This search concerns Al2PBr (R-3m). We want the pressure at which its Fermi velocity is 6.541 ×10⁵ m/s, within 0.010 ×10⁵ m/s. All runs use PBE in VASP 6.6.1. The available settings are 0, 0.5, 1, 1.5 and 2 GPa. No other values can be used.

At 0.5 GPa, the first run gives 6.475 ×10⁵ m/s. This falls short of the target. One point is not enough to choose a direction. At 0 GPa we get 6.409 ×10⁵ m/s.

A linear estimate from the last two runs gives about 1.00 GPa. The nearest setting available is 1 GPa. There we get 6.539 ×10⁵ m/s. The result is within the tolerance. The search is done.

For reference, the table below lists the runs in the order in which they were carried out.

\begin{tabular}{lr}
\hline
pressure (GPa) & mean Fermi velocity (×10⁵ m/s) \\
\hline
0.5 & 6.475 \\
0 & 6.409 \\
1 & 6.539 \\
\hline
\end{tabular}